The task is to find a strain along [100] under uniaxial stress for Zr2TiWSi4 (Pm). At that strain along [100] under uniaxial stress, the mean nearest-neighbour distance should be 2.5416 Å, within 0.0009 Å. Calculations with SevenNet-l3i5 in SevenNet 0.13.0 answer this. The settings at which a calculation may be performed are restricted to -2.4, -1.6, -0.8 and 0 %.

The first run is at −0.8 %. It gives 2.5366 Å. So far the result was too low. It is known that stretching a crystal usually moves its atoms apart. That pointed to 0 % as the next setting. The run gave 2.5422 Å.

The run at 0 % gives 2.5422 Å. This meets the target of 2.5416 Å. The search took two runs. For exactly 2.5416 Å, interpolation between the runs gives about −0.086 %.